Among 10 crystals of the CsCl type, the one with a bulk modulus of 26 GPa, within 6 GPa, is sought. The bulk modulus is calculated with SevenNet-0 in SevenNet 0.13.0 for one candidate at a time.

The following table lists the volume per atom of every candidate, as known from earlier calculations.

| candidate | volume per atom (Å³) |
|---|---|
| ScPt | 18.096 |
| AlCo | 11.636 |
| AlRu | 13.597 |
| AlRh | 13.558 |
| TiRu | 14.689 |
| TiMo | 15.823 |
| ScCu | 17.245 |
| TaMo | 16.931 |
| RbF | 20.712 |
| AlIr | 13.751 |

Among crystals of the CsCl type, earlier results show that the bulk modulus is mostly lower where the volume per atom is larger. The candidates are chosen with this in mind.

1. For AlCo, the first candidate, the calculated bulk modulus is 193 GPa.
2. A larger volume per atom is sought in the next candidate because the last result lies above the target. This leads to ScPt, with 18.096 Å³, which gives 132 GPa.
3. This result is above the target, so a crystal with a larger volume per atom is taken next: RbF, whose volume per atom is 20.712 Å³. It gives 22 GPa.

The target is thereby met within the tolerance, and this crystal is taken as the one looked for.